### Mean nearest-neighbour distance of YS (rock salt) as a function of share of S replaced by Se

The aim was to find the share of S replaced by Se for which the mean nearest-neighbour distance of YS (rock salt) equals 2.7081 Å within 0.0060 Å. All runs used LDA in VASP. Calculations are available only at the following settings: 0, 25, 50, 75 and 100 %.

An initial calculation at 50 % yields 2.7695 Å.

This lies above the target. A second run at 0 %, needed to determine the direction of change, yields 2.7105 Å. This lies within the tolerance of the target value, and the search therefore stops here.